The question is at which pressure the lattice parameter a of ZrRu (CsCl type) reaches 3.14 Å, within 0.01 Å. Calculations with PBEsol in VASP 6.6.1 answer it. Calculations are available only at 0, 5, 10 and 20 GPa, so the answer must be chosen from these settings.

A first calculation at 0 GPa yields 3.23 Å. It is known that pressure usually shortens the lattice parameters. The present value is too high, so the search moves to 5 GPa and obtains 3.21 Å.

A linear estimate places the target at about 22.5 GPa. At 20 GPa, the nearest available setting, the result is 3.14 Å. The target of 3.14 Å is thereby reached within the tolerance, after three runs in total.

The table that follows gives each run in turn, from first to last.

| pressure (GPa) | a (Å) |
|---|---|
| 0 | 3.23 |
| 5 | 3.21 |
| 20 | 3.14 |